## Biaxial strain in the (001) plane as a control parameter for the minimum direct gap of In2Ge2O7 (C2/m)

The aim was to identify the biaxial strain in the (001) plane at which In2Ge2O7 (C2/m) has a minimum direct gap of 1.85 eV, within 0.01 eV. To this end, PBEsol calculations were carried out with the unnamed code. The search is limited to the values 0, +0.5, +1 and +1.5 %, at which calculations can be performed.

A value of 1.99 eV resulted from the initial run at 0 %. The first run sat at the edge of the available settings and exceeded the target. The search therefore moved inward to +0.5 %, where the result was 1.95 eV.

A linear estimate from the previous two runs suggests +1.75 %. Accordingly, +1.5 % was chosen as the nearest available setting, yielding 1.86 eV. This result agrees with the target within the tolerance, so that no further runs were required.

The table below gives all of the preceding runs, arranged in the order of their execution.

| strain (%) | minimum direct gap (eV) |
|---|---|
| 0 | 1.99 |
| 0.5 | 1.95 |
| 1.5 | 1.86 |